Which of 12 films with (100) faces has an electron affinity of 2.17 eV, within 0.09 eV? The electron affinity is calculated with r2SCAN in GPAW 26.7.0, one candidate at a time. The band gap of each candidate is known from earlier calculations and is listed below.

\begin{tabular}{lrrr}
\hline
candidate & crystal structure & film & band gap (eV) \\
\hline
Si3Ge(100) & Pmn2\_1 & 5.9 Å, H-capped & 2.45 \\
Cs2S3(100) & Cmc2\_1 & 15.1 Å & 1.74 \\
Al2GaSbAs2(100) & I-4m2 & 6.3 Å & 0.27 \\
AlGa4As5(100) & Imm2 & 4.0 Å & 2.03 \\
In3As2P(100) & Imm2 & 6.4 Å & 0.79 \\
MgHg2Te3(100) & I-4m2 & 9.2 Å & 1.37 \\
GaTlSe2(100) & I4/mcm & 4.0 Å & 1.14 \\
AlGa2As3(100) & Imm2 & 8.0 Å & 1.40 \\
Al2GaSb2As(100) & Imm2 & 8.6 Å & 1.19 \\
SiGe3(100) & C2/m & 6.5 Å, H-capped & 1.36 \\
SnO2(100) & rutile & 12.1 Å & 2.11 \\
SiO2(100) & I4\_1/amd & 5.3 Å & 4.97 \\
\hline
\end{tabular}

The choice of candidates follows a trend seen in earlier results for films with (100) faces, where a larger band gap mostly goes with a smaller electron affinity.

The search starts with MgHg2Te3(100), which gives 4.08 eV. Too high. Moving to a larger band gap, the next candidate is Si3Ge(100) (2.45 eV), with a result of 2.86 eV. This is above the target, so the next candidate has a larger band gap: SiO2(100), with a band gap of 4.97 eV. It gives 2.16 eV. SiO2(100) meets the target with 2.16 eV, after three runs.